At which pressure does WO3 (P4/ncc) attain a volume per atom of 12.963 Å³ within 0.040 Å³? I address this question with vdW-DF-C09 in SIESTA 5.4.2. Only the settings 0, 2, 4 and 8 GPa could be computed, so the answer has to be chosen from among them.

I start at 4 GPa and obtain 12.790 Å³. At this point my result was too low. It is known that pressure lowers the volume per atom, so the next setting I chose was 0 GPa, and it yielded 13.255 Å³.

Following a straight line through the last two runs, the target should lie near 2.5 GPa. The nearest available setting, 2 GPa, gives 12.987 Å³. The result agrees with 12.963 Å³ within the tolerance, which concluded the search. In total I made three runs.